Search over biaxial strain in the (0001) plane for a chosen density of TaGe2 (P6_222)

For TaGe2 (P6_222) we search for the biaxial strain in the (0001) plane that gives a density of 10.750 g/cm³ within 0.020 g/cm³. Each run is a PW91 calculation in VASP. Only 0, +0.75, +1.5 and +2.25 % are available as settings for a run.

The first run, at +2.25 %, gives 10.497 g/cm³. The value so far is too low. Since stretching a crystal usually lowers its density, the next setting to try is +0.75 %, which gives 10.756 g/cm³.

That is within the tolerance, so the search ends here. Interpolation between our runs puts the exact value of 10.750 g/cm³ at roughly +0.785 %.